The lattice parameter c of Ta2AsP (Imm2) should reach 11.7088 Å within 0.0070 Å. The share of Ta replaced by Hf is varied to find the point. Method: r2SCAN, program: the unnamed code. Calculations can be done for 0, 5.56, 10 and 25 % and for no other settings.

Starting point: 5.56 %. Result: 11.6003 Å. The value lies below the target. A second run at 0 % should show the direction. It gives 11.5680 Å. Drawing a straight line through the two latest runs points to about 24.2 %. So the next run is at 25 %, which gives 11.7093 Å. This is within the tolerance. The search ends here.

Here are the runs, in the order in which they were done.

| share replaced (%) | c (Å) |
|---|---|
| 5.56 | 11.6003 |
| 0 | 11.5680 |
| 25 | 11.7093 |